**Finding the biaxial strain in the (100) plane at which YSc2AlN4 (C2/m) reaches a target mean nearest-neighbour distance**

Goal: find the biaxial strain in the (100) plane that gives YSc2AlN4 (C2/m) a mean nearest-neighbour distance of 2.2075 Å, to within 0.0010 Å. Method: PBE in VASP. The setting is limited to a fixed set. It can take -2, -1, 0, +1 and +2 %, and nothing in between.

First run: -1 %. Result: 2.1966 Å. So far the value is too low. Physics helps here: stretching a crystal usually moves its atoms apart. The next run therefore uses +1 % and gives 2.2115 Å.

A straight line through the last two runs reaches the target at about +0.5 %. The nearest available setting is 0 %. It gives 2.2071 Å. Close enough. The search stops after three runs.